This memo tracks a search on CuCN (P6mm). The biaxial strain in the (11-20) plane is varied until the minimum direct gap is 1.612 eV within 0.007 eV. All runs use TPSS in Quantum ESPRESSO. Geometry relaxation was done with a different method, r2SCAN, before these calculations. The calculations cover -1.2, 0, +1.2 and +2.4 %. No other settings are available.

The first run is at +1.2 %. It gives 1.704 eV. That is too high. One run does not show which way to go, so a second run is made at 0 %. It gives 1.653 eV. The last two points, joined by a straight line, hit the target near -1.0 %. Next run: -1.2 %. Result: 1.610 eV. The result is close enough to 1.612 eV. The search ends here, after three runs.